### Finding the number of layers that gives GeSnTeSe (Pmc2_1) a chosen band gap

The question here is at which number of layers the band gap of GeSnTeSe (Pmc2_1) reaches 0.633 eV, within 0.010 eV. We answer it with calculations using rev-vdW-DF2 in Quantum ESPRESSO. Results can be looked up for the settings 1, 2, 3 and 4 layers, but not for any intermediate setting.

We start at 3 layers, which gives 0.697 eV. The result is above the target. A single run does not tell us the direction, so a second one follows at 1 layer, giving 0.843 eV. This step took us away from the target, so we go to the other side, to 4 layers. The result is 0.638 eV. With this result the target of 0.633 eV is met, and the search ends.